Picking out one of the crystals of space group Pm with a given minimum direct gap

We have 11 crystals of space group Pm and want the one whose minimum direct gap is 1.84 eV, within 0.06 eV. Each candidate gets its own LDA calculation in Quantum ESPRESSO 7.5, one after another. The crystal structures were relaxed beforehand with PBE+D3(BJ), and these calculations start from those structures. We already know the mean atomic mass of all the candidates:

| candidate | mean atomic mass (u) |
|---|---|
| ScVAs2Br2 | 67.59 |
| Al4Te2SeS | 59.27 |
| Ga4Te2SeS | 80.64 |
| Al3B5N8 | 15.44 |
| NbAlBr2N2 | 51.28 |
| W3MoTe3Se5 | 118.76 |
| TaVSe5 | 89.54 |
| W4Se7S | 110.02 |
| In4Te2SeS | 103.19 |
| WMoS4 | 68.01 |
| Ga8Te3Se3S2 | 77.60 |

For crystals of space group Pm, earlier results show that the mean atomic mass and the minimum direct gap mostly move in opposite directions, with a higher mean atomic mass going along with a smaller minimum direct gap, and that guides the search.

Beginning with ScVAs2Br2, we get a minimum direct gap of 0.61 eV.

Since that is too low, Al3B5N8, with a lower mean atomic mass of 15.44 u, is next. Result: 1.99 eV.

We're above the target, so we pick NbAlBr2N2, whose mean atomic mass of 51.28 u is higher. That gives 1.86 eV.

So the search stops here, since this crystal is the one we were after, found after three runs.